The aim here is to find the strain along [001] under uniaxial stress that gives Ga3AlAs4 (Cm) a mean nearest-neighbour distance of 2.4627 Å, within 0.0005 Å. All runs use GFN1-xTB, in tblite 0.8.0. Values can be obtained at 0, +1.5, +3 and +4.5 %, but not in between.

Starting at 0 %, the value is 2.4522 Å. The result so far is too low. Since stretching a crystal usually moves its atoms apart, the next setting is +1.5 %. It gives 2.4558 Å. A straight line through the last two runs reaches the target at about +4.4 %. The nearest setting available is +4.5 %. It gives 2.4625 Å. That is within the tolerance, so no further run is needed.